Among 10 crystals of four elements, one is sought whose band gap equals 1.589 eV to within 0.100 eV. Candidates are calculated in turn with LDA+U, using VASP 6.6.1. Structural relaxation preceded these calculations and was carried out with PBE.

The candidates, together with their known mean atomic mass, are as follows:

```
candidate   structure  mean atomic mass (u)
TiVW2O8          Immm                    50
Ca2ZrTiO6      P4/mmm                    32
Sr2ZrTiO6      P4/mmm                    41
Ba2CuSb2O6     I4/mmm                    62
ZnCuPb2O4      P4/mmm                    76
Li2MgMn3O8       R-3m                    24
CuHgPb2O4      P4/mmm                    93
Ba2Sc2CuO6     I4/mmm                    48
TaNbV2O10        Amm2                    38
ZnCdHg2S4          Cm                    88
```

The choice follows a trend seen in earlier results for crystals of four elements, in which a higher mean atomic mass mostly goes with a smaller band gap. The first candidate is TiVW2O8, for which the band gap comes out as 0.000 eV. This is too low, so a crystal with a lower mean atomic mass is taken next: Ca2ZrTiO6, whose mean atomic mass is 32 u. It gives 2.660 eV. On a linear estimate from the two most recent results, the target corresponds to a mean atomic mass near 39 u. The closest remaining candidate is TaNbV2O10, at 38 u. Its result is 1.587 eV. Since this result is within the tolerance, the crystal in question is the one looked for.